# Finding the biaxial strain in the (0001) plane that gives SrPbF4 (R-3m) a chosen volume per atom

At which biaxial strain in the (0001) plane does the volume per atom of SrPbF4 (R-3m) reach 17.221 Å³, within 0.030 Å³? Calculations with PBE in VASP 6.6.1 answer this. The search is limited to the settings -2, -1, 0, +1 and +2 %, since runs are possible there and nowhere else.

At 0 %, the first value is 17.385 Å³.
The current result is too high, and stretching a crystal usually gives it more volume. The search therefore continues with -2 %, which gives 17.051 Å³.
A straight line through the last two points crosses the target at about -1.0 %. Of the available settings, -1 % is nearest. It gives 17.216 Å³.
That lies within the tolerance around the target of 17.221 Å³. The search stops here.

The following table gives each run in sequence, from first to last.

```
strain (%)  volume per atom (Å³)
0                         17.385
-2                        17.051
-1                        17.216
```